Finding a crystal with a set formation energy among crystals that contain vanadium

This search covers 11 crystals that contain vanadium. The target is a formation energy of -3.01 eV/atom, with a tolerance of 0.10 eV/atom, and I calculate the candidates singly with r2SCAN in VASP. Earlier calculations already provide the mean nearest-neighbour distance of each candidate. I list these values here.

```
candidate	structure	mean nearest-neighbour distance (Å)
VWCS	R3m	2.19
VClF3	cubic perovskite	2.14
Nb2V3C5	I4/mmm	2.10
RbLaV2O6	Fm-3m	2.09
TiV3N4	Pm-3m	2.07
Zr3VC2N2	R3m	2.23
NbVCN	P-6m2	2.05
TiVO4	Pmc2_1	1.79
HfTi2VO8	P-4m2	1.95
V3Pb	P6_3/mmc	2.59
TaNbVN3	Amm2	2.16
```

Earlier results for crystals that contain vanadium indicate that the formation energy tends to be higher when the mean nearest-neighbour distance is larger, so I chose candidates with this in mind. First I calculated Nb2V3C5, and the formation energy is -0.50 eV/atom. Since the result is too high, I moved to TiVO4, whose mean nearest-neighbour distance is smaller at 1.79 Å. The result is -2.95 eV/atom. I therefore ended the search here, since this is the crystal I set out to find.